Among 13 crystals of three elements, we look for one with a maximum zone-centre phonon frequency without LO shift of 353.42 cm⁻¹, within 20.00 cm⁻¹. The maximum zone-centre phonon frequency without LO shift is calculated with r2SCAN+rVV10 using VASP, for one candidate after another. We begin with what is already known. Earlier calculations provide the bulk modulus for every candidate, and these values are collected here.

| candidate | structure | bulk modulus (GPa) |
|---|---|---|
| Al3P2N | P3m1 | 110 |
| SiGeSn2 | P-4m2 | 62 |
| WMoTe4 | P-6m2 | 40 |
| InAlSb2 | P-4m2 | 52 |
| MoAsBr | R3m | 51 |
| Al4Se3S | P3m1 | 29 |
| HfSiC2 | P-4m2 | 181 |
| WMoO4 | P-6m2 | 117 |
| Hf3Se5S | P3m1 | 36 |
| Au4BrN | P-43m | 76 |
| TiSiC2 | P-4m2 | 195 |
| Hf2Se3S | P3m1 | 36 |
| Sc5GaN6 | P-62m | 176 |

Among crystals of three elements, earlier results show a general pattern: where the bulk modulus is higher, the maximum zone-centre phonon frequency without LO shift is mostly higher as well. This helps guide the search.

First we calculate WMoTe4 and obtain 290.57 cm⁻¹. That is too low, so the next candidate should have a higher bulk modulus: SiGeSn2, at 62 GPa. It gives 347.15 cm⁻¹. This matches the target within the tolerance, so this crystal is the one we were looking for.